This search covers 13 crystals that contain silver, and the aim is a Young's modulus of 108.05 GPa within 3.00 GPa. Candidates are calculated one by one with PBEsol in VASP. For each candidate, the formation energy is already known from earlier calculations:

| candidate | structure | formation energy (eV/atom) |
|---|---|---|
| CuAgS | Cmcm | −0.11 |
| LaAgPb2 | P4/nmm | −0.39 |
| CuAg | WC type | 0.13 |
| NaGa2AgSe4 | I-4 | −0.60 |
| ScAlCuAgS4 | I-4 | −0.96 |
| AgRh3 | Cu3Au type | 0.30 |
| Rb3AgCl4 | Pm-3m | −1.47 |
| Ag2Mo | Immm | 0.60 |
| LuAgS2 | R-3m | −1.27 |
| AlInAg2Te4 | I-4 | −0.26 |
| AlAg | R-3m | −0.07 |
| AgAuSn | I4/mmm | −0.13 |
| BaAgTeF | P4/nmm | −2.00 |

Earlier results for crystals that contain silver show that those with a higher formation energy mostly have a higher Young's modulus, and this guides the choice.

The search opens with ScAlCuAgS4, which gives 38.34 GPa. The value lies below the target, so the search turns to a higher formation energy and takes CuAgS, at −0.11 eV/atom. This gives 46.29 GPa. This is too low, so a crystal with a higher formation energy is next: Ag2Mo, with 0.60 eV/atom. It gives 109.95 GPa. Thus the crystal being looked for is found after three runs.